**Selecting from crystals that contain zirconium by electronic permittivity**

Of 14 crystals that contain zirconium, which reaches an electronic permittivity of 5.06 (tolerance 0.10)? Each candidate is calculated in turn with PBEsol in VASP 6.6.1. Candidates and their band gap from prior calculations:

```
candidate           band gap (eV)
BaSrZrHfO6 (F-43m)          3.368
ZrTiPb2O6 (I4/m)            2.038
ZrHfN2F2 (P-4m2)            3.387
ZrHfSO3 (Pmm2)              1.519
Zr3TiO8 (P-43m)             3.414
ZrHfSi2O8 (I-4)             4.340
ZrHf2TiO8 (I-42m)           3.349
Zr3SiO8 (P-43m)             3.931
ZrHf3O8 (P-4m2)             4.332
SrZrTiSnO6 (F-43m)          2.252
ZrHfO4 (Pnc2)               4.425
Sr2ZrSnO6 (Fm-3m)           4.130
SrZrO3 (P4mm)               3.328
ZrHfTiGeO8 (I-4)            3.210
```

Guide for the search: in crystals that contain zirconium, earlier results pair a larger band gap mostly with a lower electronic permittivity.

Run 1: ZrHfSO3. Result 6.10. Since the value is above the target, SrZrTiSnO6 follows, with its larger band gap of 2.252 eV. It gives 6.92. Against the rule of thumb, SrZrTiSnO6 lands further from the target. The band gap alone does not decide the result. A larger band gap should lower the result. Candidate Zr3SiO8 (3.931 eV) gives 5.10. The target was 5.06, and this crystal meets it. Search stopped after three runs.